To identify which of 10 crystals of space group P-3m1 reaches a band gap of 2.83 eV, within 0.05 eV, the candidates are calculated in turn with LDA+U in SIESTA. Earlier calculations give the following values of the mean nearest-neighbour distance for the candidates.

\begin{tabular}{lr}
\hline
candidate & mean nearest-neighbour distance (Å) \\
\hline
TiGeO4 & 1.75 \\
ScGaCu2O4 & 1.87 \\
AlInCu2O4 & 1.88 \\
AlInCu2S4 & 2.22 \\
AlGaCu2O4 & 1.86 \\
AlInCu2Se4 & 2.36 \\
ScAlCu2O4 & 1.87 \\
Ca2NiPtO6 & 1.98 \\
Sr2NiPtO6 & 2.03 \\
ScInCu2O4 & 1.89 \\
\hline
\end{tabular}

Earlier results for crystals of space group P-3m1 indicate that a larger mean nearest-neighbour distance mostly comes with a smaller band gap, and the candidates are chosen with this in mind.

1. The first candidate is ScInCu2O4, for which a band gap of 1.01 eV is obtained.
2. The value lies below the target. The next candidate, AlGaCu2O4, has a smaller mean nearest-neighbour distance (1.86 Å) and yields 1.74 eV.
3. The result falls short of the target, and a candidate with a smaller mean nearest-neighbour distance is therefore chosen, namely TiGeO4 (1.75 Å). It yields 2.85 eV.

The target value of 2.83 eV is reached with this crystal, after three runs in total.